Which of 12 crystals of space group P-4m2 has a density of 1.85 g/cm³, within 0.20 g/cm³? The density is calculated for one candidate at a time with PBEsol in the unnamed plane-wave code. As a guide, the known values of the mean atomic mass are listed below for each candidate.

| candidate | mean atomic mass (u) |
|---|---|
| Ni2BiBr | 102 |
| ZnCdSe2 | 84 |
| Al2WMo5 | 90 |
| Ni2SbBr | 80 |
| TiGe3O8 | 33 |
| TiSi3O8 | 22 |
| Ni2AsBr | 68 |
| La2MnFeSi2 | 74 |
| Ni2PBr | 57 |
| SiGe2Sn | 73 |
| MgZnTe2 | 86 |
| Gd2I2NCl | 103 |

Earlier results for crystals of space group P-4m2 show a tendency for the density to be higher when the mean atomic mass is higher. This is used to guide the selection.

1. Starting with MgZnTe2, we obtain a density of 4.68 g/cm³.
2. Since the result is too high, the next candidate should have a lower mean atomic mass. We choose Ni2PBr, with 57 u, and obtain 5.67 g/cm³.
3. The calculation for Ni2PBr does not follow the rule of thumb, since the result moves away from the target. Other factors besides the mean atomic mass matter, so we continue. Since the result is too high, the next candidate should have a lower mean atomic mass. We choose TiSi3O8, with 22 u, and obtain 1.92 g/cm³.

No further crystals need to be examined, since this one meets the target within the tolerance.